To find which of 16 crystals that contain aluminium reaches a Grüneisen parameter of 0.734 within 0.060, the candidates are calculated one after another with UPET at the PET-OMAD-S level.

The shear modulus of each candidate is known from earlier calculations and is listed in the following table.

| candidate | structure | shear modulus (GPa) |
|---|---|---|
| AlIn3As4 | P-4m2 | 26 |
| Al3Rh2Ru | P-3m1 | 112 |
| Al3Sb2P | I-4m2 | 31 |
| ScAl2N3 | P3m1 | 74 |
| LiAlAu2 | Heusler | 36 |
| AlGa2SbP2 | I-4m2 | 36 |
| Li2AlPd | F-43m | 30 |
| Al4Co3Ru | Im-3m | 121 |
| Al2SbAs | P3m1 | 29 |
| TiTaAl6 | Cmmm | 88 |
| Al3GaSb4 | P-4m2 | 28 |
| LiAl3 | Cu3Au type | 42 |
| AlGaO3 | R3c | 121 |
| AlIn3As4 | P-43m | 27 |
| Al3W2 | I4/mmm | 40 |
| Al3In | Cu3Au type | 17 |

Earlier results for crystals that contain aluminium show that those with a higher shear modulus mostly have a larger Grüneisen parameter, and this trend guided the choice of candidates.

The first candidate is AlGaO3, whose Grüneisen parameter comes out as 1.387. Too high a result leads next to ScAl2N3, whose shear modulus of 74 GPa is lower, and the calculation gives 0.756. As this result meets the target within the tolerance, this crystal is the one being looked for, and the search was complete after two runs.